Picking one of the crystals that contain molybdenum by its maximum zone-centre phonon frequency without LO shift

The question was which of 14 crystals that contain molybdenum had a maximum zone-centre phonon frequency without LO shift of 824.0 cm⁻¹, within 30.0 cm⁻¹. I calculated the maximum zone-centre phonon frequency without LO shift for one candidate at a time with r2SCAN in the unnamed plane-wave code.

The volume per atom of each candidate was already known from earlier calculations:

```
candidate  structure  volume per atom (Å³)
WMoO6           P4/n                 13.56
Nb2Mo3          R-3m                 16.50
NbAlMoC        P-6m2                 13.89
AlCuWMo        F-43m                 14.60
NbMo2      CdI2 type                 16.31
TiMoSi          P3m1                 15.95
Ga2MoO6     P4_2/mnm                 10.32
Rh2WMo        P4/mmm                 14.56
VMoC            P3m1                 11.62
CoRuMo2       P4/mmm                 13.65
RuMo2         I4/mmm                 15.15
ZrMoN2        P4/mmm                 11.07
TiNbMo2         P2/m                 16.27
ZnMoO4        I4_1/a                 11.24
```

Among crystals that contain molybdenum, earlier results showed volume per atom and maximum zone-centre phonon frequency without LO shift mostly moving in opposite directions: a larger volume per atom usually meant a lower maximum zone-centre phonon frequency without LO shift. This guided the choice.

My first pick was TiNbMo2, with a result of 273.9 cm⁻¹.

Too low, so I moved to a smaller volume per atom and tried VMoC, whose volume per atom is 11.62 Å³. The result was 660.1 cm⁻¹.

Since the value was too low, I went for Ga2MoO6, with a smaller volume per atom of 10.32 Å³. It came out at 842.0 cm⁻¹.

Since that was close enough to 824.0 cm⁻¹, this crystal was the one sought.